For Hf3TiCN3 (P4mm), which biaxial strain in the (110) plane gives a density of 11.9 g/cm³, within 0.1 g/cm³? Each run is a PBE calculation in VASP. Only the following settings are available: -2, -1, 0, +1 and +2 %.

A first calculation at 0 % yields 11.5 g/cm³.

Because stretching a crystal usually lowers its density and the current value is too low, the next setting to try is -1 %. This yields 11.7 g/cm³.

By a linear estimate the target lies near -2.0 %. The nearest setting available is -2 %. Result: 11.9 g/cm³.

This lies within the tolerance. The search ends.

All runs are collected below. They appear in the order in which they were made.

| strain (%) | density (g/cm³) |
|---|---|
| 0 | 11.5 |
| -1 | 11.7 |
| -2 | 11.9 |